Searching crystals of space group Cm for a wanted density

Among 14 crystals of space group Cm, which one reaches a density of 5.280 g/cm³, to within 0.100 g/cm³? Candidates are calculated one by one with SevenNet-0 in SevenNet 0.13.0.

The mean atomic mass of each candidate is already known and is listed below.

\begin{tabular}{lr}
\hline
candidate & mean atomic mass (u) \\
\hline
Hg5Te3Se2 & 154.4 \\
YSc4AlInN7 & 36.3 \\
SiGeN2O & 28.9 \\
Si5Ge2C5 & 28.8 \\
AlIn2P3 & 58.3 \\
YSc3AlN5 & 32.1 \\
Al5InN6 & 27.8 \\
AlIn5Sb6 & 111.0 \\
Al5InP6 & 36.3 \\
AlGa2InSb4 & 96.0 \\
Cd2SeS & 84.0 \\
Al2Ga3InN6 & 38.5 \\
AlIn5P6 & 65.6 \\
Hf2TiGeO8 & 50.5 \\
\hline
\end{tabular}

Among crystals of space group Cm, the mean atomic mass and the density have mostly risen together in earlier results: where the mean atomic mass is higher, the density is usually higher. The search uses this as a guide. First candidate: SiGeN2O, with a density of 3.678 g/cm³. That is too low, so the next candidate should have a higher mean atomic mass: Cd2SeS, with 84.0 u. It gives 4.969 g/cm³. The last two results, on a straight line, call for a mean atomic mass near 97.3 u. AlGa2InSb4 comes closest with 96.0 u and gives 5.028 g/cm³. A straight line through the last two results puts the target at a mean atomic mass of about 147.3 u. Of those left, Hg5Te3Se2 comes nearest (154.4 u). It gives 7.425 g/cm³. A linear estimate from the last two results gives a mean atomic mass of about 102.1 u. The closest remaining candidate is AlIn5Sb6 (111.0 u). Its result is 5.199 g/cm³. The search is complete after five runs, since this crystal is the one that was looked for.